We want the biaxial strain in the (001) plane at which the minimum direct gap of TiSi3C4 (P-4m2) comes to 1.24 eV, give or take 0.01 eV. Calculations with PBEsol in Quantum ESPRESSO 7.5 should tell us. For this study, runs are limited to -2, -1, 0, +1 and +2 %, with nothing in between.

First up is -2 %, giving 1.22 eV.
Run one was already at the end of the range, and the value was too low. That leaves one direction to go, so the next run used -1 %. Result: 1.25 eV.
That is inside the tolerance, so the search stops here after two runs.